The question was at which pressure the density of ZnO (zinc blende) reached 5.902 g/cm³, within 0.030 g/cm³. We answered it with PBEsol calculations in Quantum ESPRESSO. The answer had to come from runs at 0, 5, 10 and 15 GPa. Those were the only settings allowed.

At 0 GPa, the first run gave 5.736 g/cm³. Pressure raises the density. The value so far was too low, so this fixed the side to search. We ran 5 GPa and obtained 5.920 g/cm³. That met the tolerance. The search was over after two runs. The runs, interpolated, put exactly 5.902 g/cm³ at about 4.51 GPa.